Using G0W0@LDA in ABINIT, we looked for the pressure at which the band gap of Li2O (antifluorite) equals 7.68 eV to within 0.01 eV. These calculations start from structures that had already been relaxed with PBEsol. Because runs can only be done at 0, 3, 6 and 9 GPa, the question has to be settled at one of these settings.

The first run, at 3 GPa, gives 7.78 eV.

Since the value is too high and one point alone gives no direction, we try 9 GPa next, which yields 7.96 eV.

Drawing a straight line through the last two results puts the target near -0.3 GPa, so we run at 0 GPa, the closest setting available, and get 7.68 eV.

This meets the tolerance, and the search is finished.